**Finding the share of Nb replaced by V that gives NbC (rock salt) the wanted mean nearest-neighbour distance**

Calculations with PET-MAD-S 1.6 in UPET were used to determine the share of Nb replaced by V for which NbC (rock salt) reaches a mean nearest-neighbour distance of 2.112 Å, within 0.009 Å. Calculations are available only at 0, 33.3, 66.7 and 100 %, so the answer is limited to these settings.

The search began at 100 %, where the value is 2.072 Å.
With the first run at an extreme setting giving too low a value, there was only one way to go, and 33.3 % was run next, giving 2.165 Å.
A linear estimate from the last two runs points to about 71 %. We used 66.7 %, as near to this as possible, and found 2.106 Å.
This is within the tolerance, which ends the search after three runs.